Worked exercise: finding the share of Se replaced by Te that gives In4Se3S (Pm) a chosen band gap

Our target is a band gap of 0.319 eV for In4Se3S (Pm), with a tolerance of 0.002 eV. The quantity to vary is the share of Se replaced by Te. Calculations are done with PBE+D3(BJ) in the unnamed plane-wave code. The calculations are limited to the settings 0, 33.3, 66.7 and 100 %.

Step 1: run at 100 %. The value is 0.219 eV. A first result below the target at the outermost setting leaves only one direction open. The search therefore turns to 66.7 % and finds 0.318 eV. This lies within the tolerance, so we are done.